From 12 crystals of four elements, a crystal with a formation energy of -0.3383 eV/atom, within 0.0600 eV/atom, was sought. Each candidate was calculated individually with r2SCAN in VASP. Earlier calculations had given the mean nearest-neighbour distance of every candidate. These values are collected in the following table.

| candidate | structure | mean nearest-neighbour distance (Å) |
|---|---|---|
| TiVPb2O6 | P4/mmm | 2.1096 |
| Rb2Li2SeS | Pmm2 | 2.8211 |
| In5AsP3N | R3m | 2.4469 |
| Cu6AsPO8 | P23 | 1.8163 |
| CoNi12PdPt2 | Fmm2 | 2.4735 |
| AlGa2As2P | P3m1 | 2.4095 |
| CdCu2GeTe4 | I-4 | 2.6080 |
| AlIn2AsP2 | P3m1 | 2.4780 |
| NiPd2IrSi4 | Pm | 2.3662 |
| Sc3Ge2N3O4 | I-4m2 | 1.9564 |
| InCuGe2O6 | R3 | 1.9189 |
| ZrTaV2Si4 | Pmm2 | 2.5151 |

For crystals of four elements, previous results indicated that a larger mean nearest-neighbour distance was mostly accompanied by a higher formation energy. This trend was used to choose the next candidate.

Starting with Sc3Ge2N3O4, we obtained -1.7692 eV/atom. The next candidate, ZrTaV2Si4, was chosen for its larger mean nearest-neighbour distance of 2.5151 Å, because the previous value was too low. It gave -0.3111 eV/atom. This value agreed with the target of -0.3383 eV/atom within the tolerance, and the crystal was taken as the one sought.